### Candidates from crystals that contain molybdenum with a required minimum direct gap

Which of 12 crystals that contain molybdenum has a minimum direct gap of 0.855 eV, within 0.020 eV? To find out, we calculate the minimum direct gap of one candidate after another with PBE+D3(BJ) in VASP 6.6.1.

For all candidates, the mean atomic mass is known in advance. The values are as follows.

```
candidate   structure  mean atomic mass (u)
WMoTeSe3         Imm2                   107
MoSeS            Imm2                    69
W2Mo2Te3S5         Cm                    92
Mo2TeS3            Cm                    69
WMo3Se2S6          Cm                    68
W3MoTe4Se4       Pmm2                   123
Mo4SeS7            Cm                    57
Mo4TeSe3S4       P3m1                    73
W2Mo2Te5S3         Pm                   108
Mo4Se5S3           Pm                    73
Mo4SeS7            Pm                    57
Nb2Mo2O11        R-3m                    37
```

For crystals that contain molybdenum, previous results indicate that the minimum direct gap is mostly smaller where the mean atomic mass is higher. This trend is used to choose candidates.

For W2Mo2Te3S5, the first crystal calculated, the result is 1.243 eV. Since the value is too high, the next candidate is W2Mo2Te5S3, with a higher mean atomic mass of 108 u. Its result is 0.903 eV. The result lies above the target. We therefore move to a higher mean atomic mass and calculate W3MoTe4Se4 (123 u), which yields 0.853 eV. This crystal therefore meets the requirement, which completes the search.